In this section I try to find which of 10 crystals of space group Cc that contain sulfur has a formation energy of -0.4473 eV/atom to within 0.0600 eV/atom, calculating the formation energy of one candidate after another with PBE in the unnamed code.

The mean atomic mass of every candidate is already known and is listed in the table below.

```
candidate  mean atomic mass (u)
Li2GeSe2S                  46.1
GaCuSeS                    61.1
ScBS2O                     27.2
Li2GeS3                    30.4
Au2BiSbS4                 106.6
Ga2S3                      47.1
Li2GeSeS2                  38.3
ScBSO2                     24.0
Cu2GeS3                    49.3
Ag2GeS3                    64.1
```

Earlier results for crystals of space group Cc that contain sulfur show that those with a higher mean atomic mass mostly also have a higher formation energy, and this trend was used to guide the choice of candidates.

The first candidate is Li2GeSe2S, whose formation energy comes out as -0.8128 eV/atom. This is too low, so the next candidate should have a higher mean atomic mass: GaCuSeS, with a mean atomic mass of 61.1 u, which gives -0.5288 eV/atom. According to a straight line through the last two results, a mean atomic mass of about 65.4 u should meet the target. The closest of the remaining crystals is Ag2GeS3, with 64.1 u, which gives -0.2295 eV/atom. This brings the search to an end without a result. The computed values and the rule behind the search point to a mean atomic mass from 61.1 u to 64.1 u for the crystal we want, and the list of untried candidates contains nothing in that window. The closest we came was GaCuSeS, at -0.5288 eV/atom.